**Finding the pressure that gives LiI (rock salt) a chosen minimum direct gap**

For LiI (rock salt), we need the pressure at which its minimum direct gap comes to 5.44 eV within 0.03 eV. We find it with HSE06@PBE runs in GPAW 26.7.0. Before these calculations, the crystal structures were relaxed with r2SCAN. Runs can only be done at 0, 1, 2, 3 and 4 GPa.

The first run, at 0 GPa, gives 5.24 eV.

Because the first run already sat at one end of the range and came out too low, the search can only move to one side. With 2 GPa, the result is 5.60 eV.

Drawing a straight line through the last two points puts the target near 1.1 GPa. We run the closest available setting, 1 GPa, and get 5.43 eV.

The target of 5.44 eV is thus met within the tolerance after three runs.